We ask at which biaxial strain in the (0001) plane the Fermi velocity of ZrHfN2 (R-3m) reaches 8.386 ×10⁵ m/s, within 0.020 ×10⁵ m/s. We answer this with PBEsol calculations in ABINIT. Calculations are available only at -2.25, -1.5, -0.75 and 0 %.

The initial setting is −0.75 %. It yields 8.609 ×10⁵ m/s.

The result lies above the target. A second run at −1.5 % is needed to find the direction. It yields 8.474 ×10⁵ m/s.

A linear estimate places the target near −1.99 %. The closest available setting is −2.25 %. The run gives 8.384 ×10⁵ m/s.

It matches 8.386 ×10⁵ m/s within the tolerance. The search ends after three runs.